In this exercise I search 11 crystals of space group R3m that contain sulfur for a band gap of 0.559 eV, within 0.070 eV, calculating one candidate at a time with SCAN in VASP. The crystal structures come from an earlier relaxation with PBE.

The mean atomic mass is known for all candidates. The table below shows it.

\begin{tabular}{lr}
\hline
candidate & mean atomic mass (u) \\
\hline
NaBS2 & 24.5 \\
Hg5Te4S & 154.5 \\
Mg4ZnTe3S2 & 61.0 \\
GeSnTeS & 87.8 \\
CdSnTeS & 97.7 \\
AgBS2 & 45.7 \\
Ge4SnTe4S & 95.2 \\
TaAu3Se3S & 130.1 \\
CdZnS2 & 60.5 \\
EuCdTeS & 106.0 \\
KNbS3 & 45.6 \\
\hline
\end{tabular}

In earlier results for crystals of space group R3m that contain sulfur, the mean atomic mass and the band gap mostly move in opposite directions: a higher mean atomic mass usually means a smaller band gap. I let this guide the search.

1. My first calculation is for EuCdTeS, which gives 0.000 eV.
2. Since the value is too low, I move to Mg4ZnTe3S2, whose mean atomic mass is lower at 61.0 u. The result is 1.738 eV.
3. Too high. The next candidate should have a higher mean atomic mass, so I pick CdSnTeS (97.7 u), which gives 0.000 eV.
4. From a linear estimate through the last two results, I expect the target near a mean atomic mass of 85.9 u. The closest remaining candidate is GeSnTeS, at 87.8 u. It yields 0.527 eV.

This is the crystal I was looking for, so the search ends after four runs.